At what shear strain between [010] and [100] does the band gap of ZrHf3O8 (Amm2) reach 7.42 eV, to within 0.01 eV? Calculations with GLLB-SC in GPAW answer the question. Each structure had first been relaxed with PBE, a separate method from that used for the calculations themselves. The choice is limited, as the calculations can be carried out only at 0, +1.12, +2.25 and +3.38 %.

We begin at +2.25 %, which yields 7.53 eV.

Too high, then. Since one result says nothing about the direction of change, a further run follows at +3.38 %, producing 7.42 eV.

This falls within the tolerance of the target, and the search ends after two runs.